**Selecting from crystals of four elements by band gap**

Target: a band gap of 1.299 eV within 0.100 eV, among 12 crystals of four elements. Each candidate is calculated in turn with r2SCAN in VASP 6.6.1.

Already known mean atomic mass per candidate:

```
candidate   structure  mean atomic mass (u)
Sc2GaInSe6         R3                    75
BaGaBO4          Pnma                    40
Mg2Zn2SeS3       Pmm2                    44
Ba3Ti2SnO9     P4/mmm                    51
ZnCd4Te4Se        R3m                   110
Si2Ge2PbC          Cm                    70
Al2InAsP2          Cm                    51
PdPtAsI          P3m1                   126
LaScAg2O4        P2/m                    58
AlGa2In2P5        R3m                    55
Mg4AsBrCl4       Amm2                    39
Sr2HfNbO6      P4/mmm                    54
```

Earlier results for crystals of four elements show that a higher mean atomic mass mostly goes with a smaller band gap. This guides the choice of candidates.

Al2InAsP2 first. Its band gap comes out as 1.836 eV. The value is above the target, so the next candidate has a higher mean atomic mass. This is LaScAg2O4 (58 u), which gives 2.804 eV. The result for LaScAg2O4 runs against the rule of thumb, showing that more than mean atomic mass matters. The search continues. Because the result was too high, the search turned to a higher mean atomic mass. Sc2GaInSe6, with a mean atomic mass of 75 u, gave 1.317 eV. This crystal is the one looked for, and the search ends here.